**Search for the biaxial strain in the (001) plane that gives TiSiO4 (C2) the wanted volume per atom**

Using VASP with PBEsol, a series of runs for TiSiO4 (C2) was made to locate the biaxial strain in the (001) plane that gives a volume per atom of 20.661 Å³ to within 0.010 Å³. Runs are restricted to 0, +0.5, +1 and +1.5 %.

At 0 %, the initial value is 20.565 Å³.

So far the result is too low, and stretching a crystal usually gives it more volume. The search therefore moves to +0.5 %, where the value is 20.658 Å³. That is close enough to 20.661 Å³, and the search concludes after two runs.